The goal is a mean nearest-neighbour distance of 2.596 Å for TiNiSi2 (P4/mmm), within 0.001 Å. We vary the strain along [001] under uniaxial stress and calculate with PBEsol in VASP. Calculations are available only at 0, +1, +2 and +3 %.

We start at +1 %. This gives 2.579 Å. So far the value is too low. The next setting is +3 %, chosen because stretching a crystal usually moves its atoms apart. It gives 2.596 Å. This value is close enough to 2.596 Å. The search is complete after two runs.